To find a crystal with an electron affinity of 4.318 eV, within 0.060 eV, candidates from a set of 9 sheets that contain selenium are calculated one by one. The calculations use PBE+D3(BJ) in the unnamed code. The table below lists the band gap of each candidate, taken from earlier calculations.

```
candidate          form  band gap (eV)
Ga3InSe4       2 layers          1.302
ZrTiSnSe6  single layer          0.208
W2Se3S     single layer          1.666
Zr2HfSe6   single layer          0.410
MgSbSe3    single layer          1.045
ZrSeS      single layer          0.465
Ga2SeS     single layer          2.216
Sb2Se3     single layer          0.813
GaIn2Se3       2 layers          1.161
```

Among sheets that contain selenium, earlier results suggest that the electron affinity mostly falls as the band gap rises. The search uses this to choose the next candidate.

The search begins with Ga2SeS, which gives 3.793 eV. The last result is too low, so a crystal with a smaller band gap is next: W2Se3S, whose band gap is 1.666 eV. It gives 3.510 eV. Contrary to the rule of thumb, W2Se3S moved the result away from the target. The band gap alone does not decide the outcome, and the search goes on. To bring the result up, the search picks a crystal with a smaller band gap: MgSbSe3 (1.045 eV). It gives 4.832 eV. By a linear estimate from the last two results, the target corresponds to a band gap near 1.286 eV. The closest remaining candidate is Ga3InSe4 (1.302 eV), which yields 4.265 eV. This crystal fits the search, and no further candidates are needed.